Al2CO (P-6m2): setting the electronic permittivity by pressure

At which pressure does Al2CO (P-6m2) reach an electronic permittivity of 5.30, to within 0.01? This is settled by PBEsol calculations run in VASP. Runs can be done at 0, 3, 6 and 9 GPa only.

A first run is made at 6 GPa and gives 5.21. This falls short of the target, but a single result does not fix the direction, so the second calculation is placed at 0 GPa. It comes out at 5.30. That meets the target: 0 GPa gives 5.30, after two runs in total.